A screen of crystals of space group Pm that contain palladium by volume per atom

Among 11 crystals of space group Pm that contain palladium, we seek one whose volume per atom is 17.101 Å³ within 0.100 Å³, calculating candidates one by one with PBE in VASP 6.6.1.

Each candidate comes with a known mean atomic mass, listed here.

```
candidate      mean atomic mass (u)
Co3PdGe4                      71.72
NiPdPt2Ge4                   105.72
TiNiPd2Si4                    53.97
CoNiPd2Si2Sn2                 78.01
In4Co3Ni3AgPd                 85.54
PdRu3Si2Ge2                   76.38
CoPd3Si4                      61.32
Cu2AgPd3Sn2                   98.96
Pd2Pt2Si3Ge                   94.99
Tb9V3PdRe                    133.99
Ni2Pd2SiGe3                   72.03
```

The choice is guided by earlier results for crystals of space group Pm that contain palladium: in these, a higher mean atomic mass mostly comes with a larger volume per atom. The first candidate is Ni2Pd2SiGe3, with a volume per atom of 14.819 Å³. The value is too low, which points to a higher mean atomic mass. The next candidate, In4Co3Ni3AgPd at 85.54 u, gives 17.045 Å³. This is the crystal that matches 17.101 Å³, found after two runs.